A target volume per atom among crystals that contain selenium

Here the question is which of 10 crystals that contain selenium has a volume per atom of 23.97 Å³, within 0.40 Å³. To answer it, I calculate the volume per atom with HSE06 in VASP, one crystal at a time.

The table below gives the mean atomic mass of each candidate, which is known in advance.

```
candidate   structure  mean atomic mass (u)
MgZnSe2        Pmc2_1                  61.9
AlAuSe2         I-42d                  95.5
Cd4Te3Se           Cm                 113.9
InCdAgSe3          Cc                  95.3
MgCdSe2           R3m                  73.7
MgSn2SeS2      I4/mmm                  67.5
BeCu2GeSe4        I-4                  65.6
Ga4Si2SeS         I-4                  55.8
NbAg3Te3Se        R3m                 109.8
In2CuSbSe2      I-4m2                  95.5
```

Among crystals that contain selenium, a higher mean atomic mass mostly goes with a larger volume per atom, as earlier results show. This tells me which candidate to try.

My first calculation is for NbAg3Te3Se, and it gives 33.17 Å³. Since the value is too high, I choose a crystal with a lower mean atomic mass, namely BeCu2GeSe4 at 65.6 u. Its result is 20.40 Å³. A straight line through the last two results puts the target at a mean atomic mass of about 78.0 u. Of the crystals left, MgCdSe2 comes nearest, with 73.7 u, and it gives 27.66 Å³. The linear estimate from the last two results is a mean atomic mass of about 69.6 u. Among the remaining crystals, MgSn2SeS2 with 67.5 u is nearest, and its result is 23.89 Å³. This is the crystal I was looking for, so the search ends here.